Li2Te (antifluorite): choosing the pressure to reach a given minimum direct gap

Calculations with ABINIT at the G0W0@PBE level were used to find the pressure for which the minimum direct gap of Li2Te (antifluorite) lies within 0.010 eV of 4.549 eV. The crystal structures were relaxed beforehand with a different method, r2SCAN. I could run the calculations only at the following settings: 0, 0.5, 1 and 1.5 GPa.

The first run, at 1.5 GPa, gave 4.756 eV. At the extreme setting used first, the result came out too high. This left settings on one side only, and the following run, at 0.5 GPa, gave 4.613 eV. According to a linear estimate, the target lies at about 0.05 GPa. The run at 0 GPa, as close to this as the settings allow, gave 4.549 eV. This is within the tolerance, so the search ended there after three runs.

All of the calculations discussed above are summarised in the following table in order of execution.

| pressure (GPa) | minimum direct gap (eV) |
|---|---|
| 1.5 | 4.756 |
| 0.5 | 4.613 |
| 0 | 4.549 |